**Matching a target density within crystals that contain lithium**

Among 10 crystals that contain lithium, we look for a density of 5.701 g/cm³, within 0.100 g/cm³, by computing one candidate at a time with PBE+D3 in CP2K. The table below lists the mean atomic mass, which we know in advance for all candidates.

```
candidate   structure  mean atomic mass (u)
Li3BrO          Pm-3m                    23
Cs2LiInBr6      Fm-3m                    87
LiAgH2           R-3m                    29
BaLi4Se2I2     P4/mmm                    64
Li3Sb           Fm-3m                    36
Li2Sn2C3          R3m                    41
CsLiSO           P3m1                    47
LiSbS2           R-3m                    48
LiSbTe2          R-3m                    96
LiAgSnSbAs       Pmm2                    86
```

The choice follows a trend from earlier results: among crystals that contain lithium, a higher mean atomic mass mostly comes with a higher density.

We start with CsLiSO and obtain a density of 2.976 g/cm³. To bring the value up, we move to LiSbTe2, which has a higher mean atomic mass (96 u). Its result is 5.655 g/cm³. This makes it the crystal sought, and the search stops here.